# Finding a crystal with a chosen minimum direct gap among crystals of space group P3m1

We look for a crystal among 11 crystals of space group P3m1 whose minimum direct gap is 1.7 eV, to within 0.1 eV. Each candidate is calculated in turn with PBEsol, using FLEUR MaX-R8.1. Before these calculations, all structures were relaxed with r2SCAN.

The mean atomic mass of each candidate is already known and is listed in the following table.

| candidate | mean atomic mass (u) |
|---|---|
| ZnCd2S3 | 64.40 |
| CdPbTe2 | 143.70 |
| Cd4Se3S | 89.83 |
| SnC | 65.36 |
| MgHgTe2 | 120.02 |
| Al3AsP2 | 36.30 |
| MgSiN2 | 20.10 |
| ScCuS2 | 43.16 |
| AlGaInAs3 | 72.72 |
| MgZnTe2 | 86.22 |
| Si5Ge | 35.51 |

Earlier results for crystals of space group P3m1 show that those with a higher mean atomic mass mostly have a smaller minimum direct gap. This guides the choice of the next candidate.

A first calculation, for Cd4Se3S, yields 0.5 eV. Since the value is too low, the next candidate is MgSiN2, with a lower mean atomic mass of 20.10 u. Its result is 1.7 eV. The search is complete after two runs, with this crystal as the result.